I sought the strain along [110] under uniaxial stress at which the c-axis lattice thermal conductivity at 300 K of ZrO2 (P4_2/nmc) comes to 3.6 W/(m K) with a tolerance of 0.1 W/(m K), running PBEsol calculations in VASP 6.6.1 at several settings. Calculations are available only at the following settings: 0, +1, +2 and +3 %.

A first calculation at 0 % yields 4.3 W/(m K). I began at one end of the range of settings, and the result there was too high. All remaining candidates lie on the opposite side, so the second run uses +1 %. It gives 3.9 W/(m K). A straight line through the last two runs reaches the target at about +1.7 %. The nearest available setting is +2 %, and there I obtain 3.6 W/(m K). That is close enough to 3.6 W/(m K), and the search is complete.